Which of 11 crystals of space group Pmn2_1 has a density of states near the Fermi level of 0.76 states/eV per atom, within 0.02 states/eV per atom? Candidates are calculated one after another with RPBE in GPAW 26.7.0. The geometries used here come from an earlier relaxation with PBE.

For every candidate the mean atomic mass is already available:

```
candidate  mean atomic mass (u)
GaCoCuAs                  66.78
VWC                       82.26
Co2SeC                    52.21
PdPtSi2                   89.42
ZrTiSi2                   48.82
Co2CS                     40.48
NiIrSi2                   76.77
AlNi2As                   54.82
NiPtSi2                   77.49
Co2TeC                    64.37
NiPdSiGe                  66.46
```

Within crystals of space group Pmn2_1, earlier results link a higher mean atomic mass to a lower density of states near the Fermi level in most cases, which guides the choice of candidates.

1. The first candidate is Co2TeC, with a density of states near the Fermi level of 0.66 states/eV per atom.
2. With the result too low, Co2SeC is chosen for its lower mean atomic mass of 52.21 u. It returns 0.70 states/eV per atom.
3. The value is below the target. A candidate with a lower mean atomic mass, ZrTiSi2 at 48.82 u, gives 0.30 states/eV per atom.
4. Contrary to the rule of thumb, ZrTiSi2 lands further from the target. Other factors besides mean atomic mass play a part. Since the result falls short of the target, Co2CS follows, its mean atomic mass being lower at 40.48 u. The result is 0.76 states/eV per atom.

This is the crystal the search was looking for, found after four runs.